The goal is to find which of 14 crystals that contain oxygen has a minimum direct gap of 3.2 eV, within 0.2 eV. The minimum direct gap is calculated with G0W0@PBE in VASP 6.6.1, one candidate at a time. A relaxation with PBEsol was done first. The calculations here use the resulting structures. For all candidates, the mean atomic mass is already available. The following table lists it.

| candidate | mean atomic mass (u) |
|---|---|
| HfTi3O8 (C2/m) | 38 |
| HfSiO4 (I-4m2) | 45 |
| BaSrO4 (I422) | 48 |
| KLiH2O2 (P-4m2) | 13 |
| YGaCu2O4 (P-3m1) | 44 |
| NaNO2 (Imm2) | 17 |
| Ti2N2O (Cmc2_1) | 28 |
| BaTi2PbO6 (Pmm2) | 54 |
| TaSbO4 (Cmmm) | 61 |
| TiO2 (P2_1/c) | 27 |
| SrTi2PbO6 (Imm2) | 49 |
| GeC3O8 (C2) | 20 |
| CO2 (P3_121) | 15 |
| Sr2TiSnO6 (P4/mmm) | 44 |

The choice of candidate follows earlier results. For crystals that contain oxygen, the minimum direct gap mostly falls as the mean atomic mass rises.

1. For the first run, I chose YGaCu2O4. Its calculated minimum direct gap is 2.2 eV.
2. The value lies below the target. A crystal with a lower mean atomic mass is therefore next. This is HfTi3O8, at 38 u. The result is 3.3 eV.

The target of 3.2 eV is met within the tolerance. The search over crystals took two runs.